**Biaxial strain in the (001) plane as a route to a target strain normal to the plane in SnS (Pnma)**

The question is at which biaxial strain in the (001) plane the strain normal to the plane of SnS (Pnma) reaches −1.852 %, within 0.400 %. Calculations with HSE06 in the unnamed code answer it. Calculations are available only at -3, -1.5, +1.5 and +3 %, so the answer must be chosen from these settings.

A first calculation at +3 % yields −3.634 %. It is known that a crystal that is stretched in a plane usually gets thinner across it. The present value is too low, so the search moves to −1.5 % and obtains 2.289 %. A linear estimate places the target at about +1.6 %. At +1.5 %, the nearest available setting, the result is −1.937 %. The result is within the tolerance, which ends the search after three runs.

The table below lists all runs described above, in the order in which they were performed.

```
strain (%)  normal strain (%)
3                      −3.634
−1.5                    2.289
1.5                    −1.937
```